The density of states near the Fermi level of PtSi (Pnma) depends on the thickness of a film with (010) faces. We seek the setting that gives 0.376 states/eV per atom, within 0.004 states/eV per atom, using calculations with PW91 in GPAW 26.7.0. The geometries were not optimized anew: they had been relaxed beforehand with PBE. Only the settings 3.6, 5.5, 7.3 and 9.1 Å may be used for runs. Intermediate values are not accessible.

A first calculation at 7.3 Å gives a value of 0.385 states/eV per atom.

This is too high. With a single run the direction is not yet known, so a second run is made at 5.5 Å. It gives 0.408 states/eV per atom.

Since the last step went the wrong way, we reverse direction and try 9.1 Å. This gives 0.374 states/eV per atom.

The result is within the tolerance, so the target of 0.376 states/eV per atom is met and no further runs are needed.